Which of the crystals that contain bismuth has the wanted bulk modulus

Question: which of 15 crystals that contain bismuth has a bulk modulus of 60.2 GPa, within 1.0 GPa? Method: LDA in CP2K 2026.2, one candidate per run. Below is the volume per atom for every candidate. These values were calculated earlier.

```
candidate,structure,volume per atom (Å³)
Bi2SbS3,P3m1,25.1
ScBiTe2S,R3m,27.0
BiSbTeSe2,P2/m,28.3
Sc3BBi,Pm-3m,19.1
Ca6PbBiN2,Fm-3m,22.2
InBi2SbTe4S2,Pm,29.0
AgBiAsI,R3m,26.8
Ga2InBi2P,I-4m2,28.4
Bi2Sb2Te5Se,Pm,31.4
Rb2BiAsO6,Fm-3m,13.6
Ca6BiSbN2,Fm-3m,21.9
GeBi2Te3S,R3m,28.7
GaInBiAs,Pmm2,29.0
Bi2SbSe3,P3m1,27.6
GaIn2BiP2,P3m1,26.6
```

For crystals that contain bismuth, the bulk modulus mostly falls as the volume per atom rises. Earlier results show this. The choice of the next candidate follows it.

The first run is for AgBiAsI. Its bulk modulus is 49.4 GPa. The value falls short. Moving to a smaller volume per atom, the next candidate is Ca6BiSbN2 (21.9 Å³). It gives 62.4 GPa. A straight line through the last two results puts the target at a volume per atom of about 22.7 Å³. Of the candidates left, Ca6PbBiN2 comes nearest, with 22.2 Å³. It gives 59.6 GPa. That is close enough to 60.2 GPa. This crystal is the one looked for.